Among 11 crystals of four elements, one with a shear modulus of 50.9 GPa is sought. The tolerance is 5.0 GPa. Candidates are calculated one after another with PET-OMat-S in UPET 0.3.1. The table shows the mean nearest-neighbour distance for each candidate. These values were obtained in earlier calculations.

| candidate | structure | mean nearest-neighbour distance (Å) |
|---|---|---|
| TiIr2WO8 | Immm | 1.99 |
| Zr3Hf2NbN6 | P3m1 | 2.26 |
| ZnIn2SeS3 | Cm | 2.43 |
| TiTaNbN3 | P-62m | 2.10 |
| Al2CuAsTe2 | I-4m2 | 2.54 |
| Al2In3P4N | R3m | 2.37 |
| TiNiSiGe | Pmn2_1 | 2.45 |
| Al2GaPN2 | P2_1 | 2.00 |
| CaZrCo4Si4 | C2/m | 2.38 |
| GaB3SbAs3 | R3m | 2.20 |
| K3ZnHg2Sb3 | R32 | 3.07 |

The choice of candidates is guided by earlier results. For crystals of four elements, those with a larger mean nearest-neighbour distance mostly have a lower shear modulus.

TiTaNbN3 is calculated first. It gives 156.4 GPa. This is above the target. The next crystal is Al2CuAsTe2, whose mean nearest-neighbour distance of 2.54 Å is larger. It gives 28.0 GPa. A linear estimate gives about 2.46 Å for the mean nearest-neighbour distance. Among the remaining crystals, TiNiSiGe at 2.45 Å is nearest. It gives 47.7 GPa. This value is close enough to the target. No further crystal is checked.